# Selecting among point defects in crystals that contain rhenium by substitution energy

Calculations with VASP at the PBEsol level are applied to 12 point defects in crystals that contain rhenium, one at a time, to find a crystal whose substitution energy is 0.52 eV within 0.10 eV. As a starting point, the change in volume per atom of every candidate is available from earlier calculations, and these values are given in the following table.

| candidate | crystal structure | defect | change in volume (%) |
|---|---|---|---|
| AlRe3 | Cmcm | Ga-doped, cell of 24 atoms | 0.081 |
| Re2C | P6_3/mmc | N-doped, cell of 24 atoms | -0.116 |
| Be4GaRe | F-43m | Al-doped, cell of 24 atoms | -0.126 |
| AgReO4 | I4_1/a | Mo-doped, cell of 24 atoms | -3.124 |
| ReO3 | ReO3 type | N-doped, cell of 32 atoms | 0.131 |
| RuReB4 | P-6m2 | Mn-doped, cell of 24 atoms | -1.551 |
| Ti2ReB2 | P4/mbm | Cr-doped, cell of 30 atoms | -0.739 |
| ReMoTe2S2 | Imm2 | In-doped, cell of 24 atoms | 6.189 |
| Re3N | Amm2 | Nb-doped, +3% biaxial strain in the (11-20) plane, cell of 32 atoms | 0.362 |
| MgTaZnRe | F-43m | Mo-doped, cell of 32 atoms | 0.463 |
| Re | hcp | Mo-doped, cell of 36 atoms | 0.200 |
| Re2MoO9 | Cmmm | N-doped, cell of 24 atoms | 0.552 |

For point defects in crystals that contain rhenium, earlier results show that the change in volume per atom and the substitution energy mostly rise together, with a larger change in volume per atom usually coinciding with a higher substitution energy, and the search made use of this.

1. The search starts with Mo-doped MgTaZnRe, for which the calculation gives 0.65 eV.
2. Too high a result leads next to Mo-doped Re, whose change in volume per atom of 0.200 % is smaller, and the calculation gives 0.51 eV.

As this result meets the target within the tolerance, this crystal is the one being looked for, and the search was complete after two runs.